### Looking for the right minimum direct gap among crystals that contain magnesium

Out of 17 crystals that contain magnesium, which one comes to a minimum direct gap of 3.083 eV, within 0.100 eV? We check the candidates one after another with r2SCAN+D4 in the unnamed plane-wave code. Each candidate's mean atomic mass is known in advance, as the table shows:

\begin{tabular}{lrr}
\hline
candidate & structure & mean atomic mass (u) \\
\hline
Mg2GaIn3O8 & R-3m & 42 \\
Mg2AlInO5 & P6\_3/mmc & 30 \\
Mg2Zn3SeS4 & I-4m2 & 45 \\
Mg2Cd3Se5 & I-4m2 & 78 \\
MgZnO2 & P4/mmm & 30 \\
Mg5ZnO6 & R3 & 24 \\
MgAg2SiS4 & Pmn2\_1 & 50 \\
MgSe & P6\_3mc & 52 \\
MgAlGaSe4 & I-4 & 62 \\
Mg2InAgS4 & I-42m & 50 \\
MgCdS2 & P3m1 & 50 \\
MgSe & R3m & 52 \\
LiMg2InS4 & I-42m & 37 \\
Mg5ZnSe6 & R3 & 55 \\
MgBe2N2 & P-3m1 & 14 \\
MgO & rock salt & 20 \\
MgCu2SiS4 & Pmn2\_1 & 38 \\
\hline
\end{tabular}

Earlier results for crystals that contain magnesium offer a useful guide: those with a higher mean atomic mass mostly have a smaller minimum direct gap.

We start with MgSe (P6_3mc), which comes out at 3.382 eV.

The result is above the target, so we turn to a crystal with a higher mean atomic mass, namely Mg5ZnSe6 (55 u), which gives 3.084 eV.

With this result, the search is over: this is the crystal we wanted, found after two runs.